Suppose we want a crystal with a minimum direct gap of 1.849 eV, give or take 0.100 eV, among 9 crystals that contain molybdenum. We calculate the minimum direct gap of the candidates one by one with HSE06, using the unnamed plane-wave code.

Before starting, it helps to look at the formation energy of the candidates, which earlier calculations have already provided.

```
candidate	formation energy (eV/atom)
WMoS6 (P4/n)	-0.3729
Ba3MoO6 (C2/m)	-2.5711
WMoO6 (P4/n)	-1.9785
CaMoO4 (I4_1/a)	-2.5480
WMoSe6 (P4/n)	-0.1715
MgMoO4 (I4_1/a)	-2.2125
SrMoTeO6 (P312)	-1.8196
ZnMoO4 (P2/c)	-1.7936
BaMoO4 (I4_1/a)	-2.5784
```

For crystals that contain molybdenum, earlier results show that the formation energy and the minimum direct gap mostly move in opposite directions, so that a higher formation energy goes with a smaller minimum direct gap. We used this trend to pick the next candidate.

The calculation for CaMoO4, the first candidate, gives 5.066 eV. That is too high. The next candidate should have a higher formation energy, so we choose WMoS6, with -0.3729 eV/atom, and obtain 1.887 eV. That matches the target of 1.849 eV, and so this crystal is the one sought. The search took two runs in total.